# Screening of single layers for a prescribed work function

Sought is the crystal among 11 single layers with a work function of 4.946 eV, within 0.060 eV. The work function is calculated one candidate at a time with PBE+D3(BJ) in GPAW 26.7.0. From previous calculations, the mean nearest-neighbour distance is available for each candidate. These values are given below.

| candidate | mean nearest-neighbour distance (Å) |
|---|---|
| NbWS4 | 2.422 |
| HfTaSe4 | 2.620 |
| TiBrO | 2.181 |
| HfTeS2 | 2.577 |
| NbBiCl | 2.697 |
| HfNb3S8 | 2.483 |
| VSn2S6 | 2.469 |
| Nb3MoS8 | 2.441 |
| ScNbSe4 | 2.600 |
| ScNbS4 | 2.463 |
| NbMoSe4 | 2.551 |

In choosing among the candidates, use is made of the observation that, for single layers, a larger mean nearest-neighbour distance mostly goes with a smaller work function.

First, Nb3MoS8 is calculated. Its work function is 6.078 eV. This is too high, so a crystal with a larger mean nearest-neighbour distance is taken next: HfTaSe4, with 2.620 Å. It gives 4.801 eV. A linear estimate from the last two results places the target near a mean nearest-neighbour distance of 2.600 Å. The closest remaining candidate, ScNbSe4 at 2.600 Å, yields 5.610 eV. For the target of 4.946 eV, the search was concluded without a result. It is inferred from the computed values and the search rule that a mean nearest-neighbour distance between 2.600 Å and 2.620 Å would be needed. No untried candidate is found in that window. The closest computed value, 4.801 eV, belongs to HfTaSe4.